### Search over strain along [001] under uniaxial stress for a prescribed transverse strain of IrO2 (rutile)

Target: transverse strain of IrO2 (rutile) equal to 1.13 %, tolerance 0.10 %. Variable: strain along [001] under uniaxial stress. Method: PBEsol. Program: the unnamed code. Runs are available only at the following settings: -3, -1.5, +1.5 and +3 %.

The initial calculation at -1.5 % yields 0.55 %.

The current result is too low. It is known that a crystal that is stretched in one direction usually shrinks across it. Accordingly, -3 % is chosen next. Result: 1.16 %.

The result agrees with the target of 1.13 % within the tolerance. The search is complete after two runs.